Using UPET with PET-MAD-S 1.6+D3(BJ), the mean nearest-neighbour distance is calculated for one candidate at a time, to find which of 13 crystals that contain bismuth has a value of 2.84 Å, within 0.04 Å. Each candidate's mean atomic mass is known in advance and appears in the table below.

| candidate | structure | mean atomic mass (u) |
|---|---|---|
| Bi2TeSe2 | R-3m | 140.7 |
| LiBiI4 | Imma | 120.6 |
| CuBiCl4 | C2/m | 69.1 |
| BiIO | P4/nmm | 117.3 |
| ScAl2BiO6 | R3 | 40.4 |
| Bi4Te3S3 | R3m | 131.5 |
| AlBiTeSe2 | R3m | 104.3 |
| NaBiS2 | I4_1/amd | 74.0 |
| BiSbTe2Se | R3m | 133.0 |
| BiSbTe2S | R3m | 123.6 |
| V4AlGaBi2O16 | P1 | 40.6 |
| BiSbSe3 | Cm | 113.5 |
| ScBiTe3 | R3m | 127.3 |

For crystals that contain bismuth, previous calculations suggest that a higher mean atomic mass usually goes together with a larger mean nearest-neighbour distance. The search made use of this trend.

For the first candidate, LiBiI4, the calculated mean nearest-neighbour distance is 3.01 Å. This is too high, so the next candidate has a lower mean atomic mass: AlBiTeSe2, with 104.3 u. It gives 2.76 Å. The last two results give a straight line. The target lies at a mean atomic mass of about 109.5 u. Of the candidates left, BiSbSe3 is closest (113.5 u). It gives 2.84 Å. The result is within the tolerance, which means this crystal is the answer, found after three runs.